Using GPAW at the LDA level, we calculate the band gap of 15 crystals of space group R3 one at a time until a value of 2.753 eV, within 0.100 eV, is found. All structures had been optimised with PBE before the present calculations. For each candidate, the mean atomic mass is available in advance and is shown below.

\begin{tabular}{lr}
\hline
candidate & mean atomic mass (u) \\
\hline
Li2MoSnO6 & 32.45 \\
Co3RuSi4 & 48.78 \\
Li2GeTeO6 & 31.01 \\
Co6NiPtSi8 & 52.00 \\
LuAl6GaO12 & 29.93 \\
Li2NbAsO6 & 27.77 \\
Li2NbPO6 & 23.38 \\
ScAlGaInO6 & 35.25 \\
Na2TaNbO6 & 41.58 \\
Sc2AlInO6 & 32.77 \\
Li2NbSbO6 & 32.45 \\
HfZn2SnO6 & 52.40 \\
Co3NiSi4 & 43.48 \\
ScGa2InO6 & 39.52 \\
Li2NbBiO6 & 41.18 \\
\hline
\end{tabular}

Among crystals of space group R3, previous calculations show that a higher mean atomic mass generally accompanies a smaller band gap. The selection is informed by this correlation.

The initial calculation, for Na2TaNbO6, returns a band gap of 2.642 eV. The result is below the target, so Li2NbBiO6, with a lower mean atomic mass of 41.18 u, is calculated next and gives 1.438 eV. Contrary to expectation, Li2NbBiO6 takes the result further from the target. The mean atomic mass is thus not all that matters, and the search proceeds. With the value too low, a lower mean atomic mass is sought, and Li2MoSnO6 (32.45 u) is selected. It returns 2.056 eV. As this falls short of the target, a crystal with a lower mean atomic mass is chosen next: Li2NbAsO6, with 27.77 u, which gives 2.709 eV. Agreement with 2.753 eV is achieved within the tolerance, identifying this crystal as the one sought.